### Looking among crystals that contain boron for a given density

We want to find, among 12 crystals that contain boron, a crystal whose density is 5.5 g/cm³, allowing 0.3 g/cm³. The density is calculated for one candidate after another with PBEsol in VASP 6.6.1.

The following table shows the mean atomic mass, which is known for every candidate.

```
candidate,structure,mean atomic mass (u)
BP,NiAs type,20.9
ZrB,P4/mmm,51.0
BBi,NiAs type,109.9
GaBAs2,R3m,57.6
BBi,zinc blende,109.9
LuRh3B2,P6/mmm,84.2
BH12C3N,R3m,4.3
TiB,rock salt,29.3
ZrB,zinc blende,51.0
BC7,P-43m,11.9
YbB6,Pm-3m,34.0
BP,wurtzite,20.9
```

For crystals that contain boron, earlier results suggest that where the mean atomic mass is higher, the density is mostly higher as well. That points us toward the next candidate. For ZrB (P4/mmm), the first candidate, the density is 5.1 g/cm³. That is too low, so we turn to a crystal with a higher mean atomic mass: GaBAs2, whose mean atomic mass is 57.6 u. It gives 5.3 g/cm³. This is the crystal we were looking for, and the search ends here.